We wanted to find the share of As replaced by Sb at which the volume per atom of Ga2InAs2P (Imm2) came to 25.7 Å³, within 0.2 Å³, and answered this with r2SCAN calculations in VASP 6.6.1. The available settings were 0, 25, 50, 75 and 100 %, and no calculations were made between or beyond them.

The first run, at 100 %, gave 27.6 Å³.

With the first run at the end of the available range and its result too high, every remaining candidate lay on one side. We took 50 % next and obtained 25.6 Å³.

This fell within the tolerance, so the search was complete after two runs.